At which pressure does the minimum optical phonon frequency of Al2Pt (antifluorite) reach 238 cm⁻¹, within 1 cm⁻¹? Calculations with r2SCAN in the unnamed plane-wave code answer this. Values are available at 0, 1.5, 3 and 4.5 GPa. Other settings have no entries.

We start at 3 GPa. This gives 249 cm⁻¹. This is too high. One run does not show which way to go, so a second run is made at 4.5 GPa. It gives 254 cm⁻¹. The last two runs give a linear estimate of about −0.3 GPa. The next run is at 0 GPa, the nearest available setting. It gives 238 cm⁻¹. This is close enough to 238 cm⁻¹. The search is complete.

The table below lists all runs described above, in the order they were made.

```
pressure (GPa),min. optical phonon at Γ (cm⁻¹)
3,249
4.5,254
0,238
```